Sc2PICl2 (single layer): the biaxial strain in its plane that gives a chosen ionisation energy

At which biaxial strain in its plane does the ionisation energy of Sc2PICl2 (single layer) come to 4.97 eV? The tolerance is 0.02 eV. Runs are done with PBEsol in CP2K. Calculations can be done for -3, -1.5, 0, +1.5 and +3 % and for no other settings.

At 0 %, the first calculation gives 4.77 eV. Below target. With one point the trend is unknown, so -1.5 % is tried next. Result: 4.66 eV. A straight line through the last two runs reaches the target at about +2.7 %. The nearest available setting is +3 %. It gives 4.97 eV. The value is within the tolerance. The target was 4.97 eV. Runs made: three runs.